Finding the pressure that gives Zr2HfSiO8 (I-4) the wanted mean nearest-neighbour distance

We want the pressure that brings the mean nearest-neighbour distance of Zr2HfSiO8 (I-4) to 1.8687 Å, allowing 0.0020 Å either way. Calculations with PBE in VASP settle this. The workflow supports runs at 0, 5, 10, 15 and 20 GPa and at no other settings.

The first run, at 0 GPa, gives 1.8940 Å.

The value so far is too high. Since pressure usually brings the atoms closer together, the next setting to try is 5 GPa, which gave 1.8845 Å.

Following a straight line through the last two runs, the target falls at about 13.3 GPa. So the next run is at 15 GPa, the nearest available setting, giving 1.8678 Å.

That is inside the tolerance for a target of 1.8687 Å, so we stop after three runs.

To keep things easy to follow, all runs are collected below in the order they were done.

```
pressure (GPa),mean nearest-neighbour distance (Å)
0,1.8940
5,1.8845
15,1.8678
```